Which of 13 crystals of space group Cmmm has a maximum zone-centre phonon frequency without LO shift of 1754.62 cm⁻¹, to within 20.00 cm⁻¹? The maximum zone-centre phonon frequency without LO shift is calculated for one candidate at a time, with PBEsol in the unnamed code. Earlier calculations have already provided the mean nearest-neighbour distance for all the candidates, which are listed here.

\begin{tabular}{lr}
\hline
candidate & mean nearest-neighbour distance (Å) \\
\hline
Y2AlGaNi8 & 2.4813 \\
GaMoO4 & 1.9350 \\
RbKAl2H8 & 1.8975 \\
V5Ir & 2.5269 \\
Hf3GeO8 & 1.9832 \\
Zr4C3O & 2.2995 \\
La4TeSO4 & 2.5685 \\
HfGeO4 & 1.9383 \\
Al4Ni3Pt & 2.5029 \\
AgBiF4 & 2.2811 \\
Ti3GeO8 & 1.9194 \\
Zr3GeO8 & 1.9877 \\
V4C3O & 2.0185 \\
\hline
\end{tabular}

Previous work on crystals of space group Cmmm shows that a larger mean nearest-neighbour distance mostly comes with a lower maximum zone-centre phonon frequency without LO shift, which gives us a sensible order in which to try the candidates.

Our first candidate, V4C3O, gives 819.39 cm⁻¹. Since the value is too low, we try RbKAl2H8, whose mean nearest-neighbour distance is smaller at 1.8975 Å. The result is 1760.14 cm⁻¹. This crystal meets the requirement, so no further candidates need to be checked.